Crystals of space group Pmmm: search for a given shear modulus

Among 10 crystals of space group Pmmm, we looked for a shear modulus of 152 GPa to within 2 GPa, calculating one candidate at a time with rigid-ion Morse in LAMMPS. From earlier calculations we had the following values of mean nearest-neighbour distance for the candidates.

<table>
<tr><th>candidate</th><th>mean nearest-neighbour distance (Å)</th></tr>
<tr><td>ZrSiGe2O8</td><td>1.88</td></tr>
<tr><td>SiGeSn6O16</td><td>1.94</td></tr>
<tr><td>ZrGeO4</td><td>1.96</td></tr>
<tr><td>BaSrTiSnO6</td><td>2.15</td></tr>
<tr><td>TiSnO4</td><td>1.98</td></tr>
<tr><td>TiSiO4</td><td>1.86</td></tr>
<tr><td>SiGeO4</td><td>1.84</td></tr>
<tr><td>BaSrZrSnO6</td><td>2.23</td></tr>
<tr><td>TiGeO4</td><td>1.91</td></tr>
<tr><td>ZrSiGeSnO8</td><td>1.91</td></tr>
</table>

We used a trend from earlier results for crystals of space group Pmmm: those with a larger mean nearest-neighbour distance mostly have a lower shear modulus.

First calculated was TiSnO4, with a shear modulus of 122 GPa. This was too low, so a crystal with a smaller mean nearest-neighbour distance came next: SiGeO4, whose mean nearest-neighbour distance is 1.84 Å. It gave 153 GPa. The target was met by SiGeO4 at 153 GPa.